### Matching a target maximum zone-centre phonon frequency without LO shift within crystals of space group I-4

This brief looks among 14 crystals of space group I-4 for one with a maximum zone-centre phonon frequency without LO shift of 162.83 cm⁻¹, with a tolerance of 20.00 cm⁻¹. Runs use SevenNet-l3i5 in SevenNet 0.13.0, one candidate at a time.

Earlier calculations supply the following volumes per atom for the candidates.

```
candidate	volume per atom (Å³)
GaIn2AsN4	14.4
MgCdPb2As4	30.5
Ga2CuAuSe4	24.1
MgCdPb2P4	28.0
AlAu2BSe4	22.4
ScAlCdTe4	35.4
BaSrTiSnO6	13.5
GeCO4	11.4
Si4PbC5	11.7
MgBeSi2As4	21.6
ZrSi4C5	11.3
Cu2HgSnSe4	25.5
ZnHg4Te4Se	34.1
Si4SnC5	11.5
```

I rely on a trend from earlier results for crystals of space group I-4: those whose volume per atom is larger mostly have a maximum zone-centre phonon frequency without LO shift that is lower.

1. The first candidate is Ga2CuAuSe4, and its maximum zone-centre phonon frequency without LO shift comes out as 215.08 cm⁻¹.
2. Above the target, so the next candidate should have a larger volume per atom. Cu2HgSnSe4, at 25.5 Å³, gives 197.87 cm⁻¹.
3. Too high. I pick MgCdPb2P4, with a larger volume per atom of 28.0 Å³, and get 295.95 cm⁻¹.
4. The run for MgCdPb2P4 goes against the tendency. Other factors besides the volume per atom matter. Since the value is above the target, I choose ZnHg4Te4Se, whose volume per atom is larger at 34.1 Å³. Its result is 162.31 cm⁻¹.

This crystal meets the target, which ends the search after four runs.